The pressure at which the density of Ba2LaFe3O9 (P-3m1) reaches 7.221 g/cm³, within 0.020 g/cm³, was determined by calculations with LDA in VASP 6.6.1. Runs can only be carried out at the following settings: 0, 2.5, 5 and 10 GPa.

First, a run at 0 GPa was made, giving 7.144 g/cm³. The run so far gave a value that is too low, and pressure raises the density. This points towards 2.5 GPa, which was run next and gave 7.234 g/cm³. This lies within the tolerance, and the search was stopped after two runs.